This entry determines, by PET-OMat-S calculations in UPET, the pressure at which Ge2Pb3Se5 (R-3m) attains a lattice parameter c of 52.239 Å within 0.030 Å. The available settings are limited to 0, 0.5, 1, 1.5 and 2 GPa. No other settings can be run.

The run at 1 GPa comes first and gives 52.128 Å. The value so far is too low. Since pressure usually shortens the lattice parameters, I move to 0.5 GPa, which gives 52.258 Å.

This is within the tolerance, so I stop here. The runs, interpolated, place the exact value 52.239 Å near 0.573 GPa.